## Adjusting pressure to reach a set shortest interatomic distance in CoAs3 (Im-3)

For CoAs3 (Im-3), the pressure was sought at which the shortest interatomic distance equalled 2.315 Å to within 0.001 Å. The runs used PBEsol in the unnamed code. Calculations could be carried out only at -2, -1, 0, 0.3, 0.7 and 1.5 GPa.

The first run, at 0 GPa, gave 2.310 Å.

The run left the value too low. As pressure usually brings the atoms closer together, the setting was moved to -2 GPa, and the result was 2.322 Å.

The last two runs, joined by a straight line, pointed to about -0.83 GPa. At -1 GPa, the closest available setting, the result was 2.316 Å.

This met the tolerance, and no further runs were needed. In total, three runs were made.